We look for the pressure at which Si2Ge5C3 (Cm) has a density of 5.315 g/cm³, within 0.040 g/cm³, and run PBEsol calculations in CP2K to find it. A run is possible at 0, 4, 8 and 12 GPa, and at no setting in between or beyond.

The search begins at 4 GPa, which gives 5.433 g/cm³. So far the result is too high. Because pressure raises the density, the next run uses 0 GPa and obtains 5.232 g/cm³. No setting meets the target. The results at 0 GPa and 4 GPa, two neighbouring settings, bracket 5.315 g/cm³, but neither lies within the tolerance. The closest is 0 GPa, with 5.232 g/cm³, and a straight line between the two results reaches the target at about 1.7 GPa.